The aim was to find the strain along [001] under uniaxial stress for which the minimum direct gap of YGaIn2N4 (Pm) equals 1.247 eV within 0.010 eV. All runs used G0W0@PBE in VASP. The crystal structures had previously been relaxed with r2SCAN. Calculations are available only at the following settings: -2, -1, 0, +1 and +2 %.

We began at -1 %, which yields 1.300 eV. As the result lies above the target and a single run does not indicate which way to proceed, we tried 0 %, which gives 1.251 eV. This lies within the tolerance of the target value, and the search therefore stops here.